This search concerns CuAu2Sn (Heusler). We want its lattice parameter a to come to 6.50 Å, within 0.01 Å, by choosing the pressure. Each setting is calculated with r2SCAN in VASP 6.6.1. Settings in between cannot be run. The allowed settings are 0, 2, 4 and 6 GPa.

The first run is at 0 GPa. It gives 6.57 Å. The last result was too high. The next step follows from the fact that pressure usually shortens the lattice parameters. We therefore try 2 GPa. The run gives 6.53 Å. By a straight line through the last two points, the target lies at about 3.5 GPa. We run at 4 GPa, the nearest setting. This gives 6.50 Å. This value is close enough to the target. No further runs are needed.

Every run from this section appears in the following table. The rows follow the order of the runs.

\begin{tabular}{lr}
\hline
pressure (GPa) & a (Å) \\
\hline
0 & 6.57 \\
2 & 6.53 \\
4 & 6.50 \\
\hline
\end{tabular}